The question was which of these 8 films with (110) faces has an electron affinity of 4.429 eV, give or take 0.070 eV. I ran the candidates one by one with PBE+D3(BJ) in GPAW. The structures were relaxed with LDA before these calculations. These are the band gaps from earlier calculations, one per candidate.

```
candidate      crystal structure                    film  band gap (eV)
MgO(110)                       –  8 Å, Mg at the surface          2.837
SiS2(110)                  I-42d                  13.3 Å          2.358
BeSe(110)            zinc blende                   7.2 Å          4.353
Si2N2O(110)               Cmc2_1                  14.0 Å          3.789
GaSb(110)            zinc blende                  10.7 Å          0.489
ZnSnP2(110)                I-42d                   7.9 Å          0.652
Mg3Cd2O5(110)                  –  8 Å, Cd at the surface          0.919
SiO2(110)                 C222_1                  12.9 Å          2.348
```

The choice follows a trend seen for films with (110) faces: where the band gap is larger, the electron affinity is mostly smaller. Si2N2O(110) came first, with a result of 2.682 eV. Too low. Next was Mg3Cd2O5(110), with a smaller band gap of 0.919 eV. The result was 4.336 eV. From the last two results, a linear estimate suggests a band gap of about 0.758 eV. So I ran ZnSnP2(110), whose band gap of 0.652 eV is closest. That gave 4.465 eV. That matches 4.429 eV within the tolerance. This is the one. It took three runs.